This search goes through 12 crystals that contain gallium, calculating one band gap at a time with r2SCAN+rVV10 in VASP 6.6.1, until one comes within 0.060 eV of 0.752 eV. For the structure relaxation, PBEsol was used, which is not the method behind the values shown here.

Here are the candidates with their mean atomic mass, which is known in advance.

```
candidate   structure  mean atomic mass (u)
GaTlAsP           R3m                  95.0
Ga4SbAs2P        Pmm2                  72.7
ScGaSb2          R-3m                  89.5
AlGa2P2N         P3m1                  40.4
LuAl2GaO6          Cm                  39.5
Al3Ga2AsP4        R3m                  41.9
GaAgTe2         I-42d                 108.2
Ga4InSb3P2        R3m                  82.1
Ga3InN4            Cm                  47.5
GaInAs2         P-4m2                  83.6
Ba2TaGaN4        P4mm                  72.7
ZrGa3          I4/mmm                  75.1
```

Earlier results for crystals that contain gallium show that those with a higher mean atomic mass mostly have a smaller band gap. We use this to guide the choice of the next candidate. The first candidate is Ga4InSb3P2, with a band gap of 0.000 eV. Too low. The next choice is Ga4SbAs2P, with a lower mean atomic mass of 72.7 u, and it yields 0.702 eV. That is close enough to 0.752 eV, and the search among the crystals is complete.